The strain along [0001] under uniaxial stress that brings the density of TlIr2Pb2 (P-3m1) to 14.740 g/cm³ ± 0.004 g/cm³ is sought, using PET-OMat-S in UPET 0.3.1. Only the following settings are available for runs: -1.2, 0, +1.2 and +2.4 %.

At +2.4 %, the result is 14.676 g/cm³. Stretching a crystal usually lowers its density. As the value is too low, +1.2 % is the next setting to try. It gives 14.710 g/cm³. From a straight line through the last two points, the target lies near +0.1 %. At 0 %, the nearest setting, the result is 14.739 g/cm³. The result lies within the tolerance, and no further runs are needed.